Our goal here is a minimum direct gap of 1.545 eV for WO3 (P2_1/c), within 0.007 eV. We vary the biaxial strain in the (001) plane and calculate each setting with PBE in CP2K 2026.2. The settings we can actually compute are -0.75, 0, +0.75 and +1.5 %, and that is the full list.

At -0.75 %, our first calculation gives 1.629 eV. Starting at an end of the range, we get a value that is too high. That leaves one direction to search in. 0 % comes next and gives 1.587 eV. A straight line through our last two results says about +0.75 %. We pick +0.75 %, the setting nearest to it, and get 1.546 eV. At +0.75 % we get 1.546 eV, which meets the target of 1.545 eV, after three runs in all.